# The strain along [001] under uniaxial stress required for a target volume per atom of Si2C3 (I-4m2)

For Si2C3 (I-4m2), the strain along [001] under uniaxial stress is sought at which the volume per atom comes to 9.459 Å³ within 0.005 Å³. The runs use CHGNet 0.3.0 in the chgnet package. Calculations are available only at the following settings: -2.4, -1.2, 0, +1.2 and +2.4 %.

The run at +2.4 % comes first and gives 9.563 Å³. The value so far is too high. Since stretching a crystal usually gives it more volume, the next run uses 0 %, which gives 9.508 Å³.

A straight line through the two latest runs gives about -2.1 %. Rounded to the nearest setting, -2.4 %, the run yields 9.456 Å³. The result meets the target of 9.459 Å³ within the tolerance, so no further run is needed. The search took three runs.